## Tuning the lattice parameter b of SnTe (Pnma) through the pressure

The aim of this part of the work was to locate the pressure for which the lattice parameter b of SnTe (Pnma) equals 4.5204 Å within a tolerance of 0.0060 Å. The calculations were carried out with rVV10 in the unnamed plane-wave code. Since runs are possible only at 0, 1, 2, 3 and 4 GPa, the answer is restricted to these values.

The search started from 0 GPa, which gives a value of 4.5588 Å.

It is known that pressure usually shortens the lattice parameters. As the current result was too high, this pointed to 1 GPa as the next setting, and the run there gave 4.5217 Å.

This value lies within the tolerance, so the search was complete after two runs.